### Finding the pressure that gives Na2SeO (P-6m2) a chosen lattice parameter c

For Na2SeO (P-6m2), the lattice parameter c depends on pressure. Which value gives 8.927 Å, within 0.040 Å? PET-MAD-S 1.6 calculations in UPET decide. For this search, the available settings are 0, 2.5, 5 and 10 GPa. Values in between cannot be calculated.

First try: 2.5 GPa. This gives 9.405 Å. Our value is too high. Because pressure usually shortens the lattice parameters, the search moves toward 10 GPa. That run gives 8.911 Å. Close enough. The target of 8.927 Å is reached, and the search ends after two runs.